**Finding the share of In replaced by Al that gave InP (zinc blende) a set Debye temperature**

Goal: a Debye temperature of 447 K (within 10 K) for InP (zinc blende), to be reached by adjusting the share of In replaced by Al. All runs used PBE in CP2K. Only the settings 0, 25, 50, 75 and 100 % were available for runs.

A first calculation at 25 % gave 331 K.

Too low. With only one point the direction was not known, so a second run followed at 75 %, giving 449 K.

This result was close enough to the target of 447 K, within the tolerance, and the search was finished.

By interpolation between the runs, the setting for exactly 447 K was about 74.2 %.